Calculations with PET-OMAD-S in UPET were used to find the biaxial strain in the (0001) plane at which AlGa5As6 (P3m1) attains a density of 5.11 g/cm³, within 0.02 g/cm³. Results can be obtained at -2.4, -1.2, 0, +1.2 and +2.4 %, and at no other settings.

The calculation at -2.4 %, the first of the series, gave 5.20 g/cm³.

The result up to this point was too high. This, together with the fact that stretching a crystal usually lowers its density, led to -1.2 % being calculated next, and 5.11 g/cm³ was obtained. The value agrees with the target of 5.11 g/cm³ within the tolerance, and the search was therefore stopped after two runs.